Strain along [001] under uniaxial stress and the density of KTaO3 (cubic perovskite): locating a target value

We want the density of KTaO3 (cubic perovskite) to be 7.20 g/cm³, within 0.01 g/cm³. The question is which strain along [001] under uniaxial stress gives this. Calculations with r2SCAN in VASP answer it. The runs can be done at -4.5, -3, -1.5 and 0 %. No other settings are possible.

At 0 %, the first calculation gives 6.98 g/cm³. The value so far is too low. We know that stretching a crystal usually lowers its density. So the next setting is -3 %, on the side this points to. It gives 7.12 g/cm³.

A linear estimate from the last two runs gives about -4.7 %. The nearest available setting is -4.5 %. There we get 7.20 g/cm³. That is within the tolerance, and no further run is needed.

For reference, the runs are listed below in the order in which they were made.

| strain (%) | density (g/cm³) |
|---|---|
| 0 | 6.98 |
| -3 | 7.12 |
| -4.5 | 7.20 |